We run GPAW with PBE at several values of the biaxial strain in the (010) plane until the in-plane stress of TaNbP2 (C2) lies within 0.400 GPa of 3.650 GPa. We restrict the calculations to the settings -1, -0.5, +0.5 and +1 %, since the setup admits no others.

Starting at +0.5 %, we find 1.902 GPa.

The current value is too low. Since more stretching needs more tensile stress, the search moves to +1 %, which gives 3.766 GPa.

The value falls within the tolerance. We stop the search.